Goal: find the biaxial strain in the (0001) plane that brings the band gap of Li16Ta2N8O (R-3) to 3.382 eV, give or take 0.004 eV. Method: PBE, code: Quantum ESPRESSO 7.5. Only -1.5, -0.75, 0, +0.75 and +1.5 % are available as settings for a run.

The first run, at +0.75 %, gives 3.401 eV. Above target. To learn which way the value moves, we run at -0.75 % as well and obtain 3.445 eV. From the last two runs, a straight line predicts the target at roughly +1.40 %. The nearest setting on offer is +1.5 %. It yields 3.380 eV. This is within the tolerance, and the search is complete after three runs.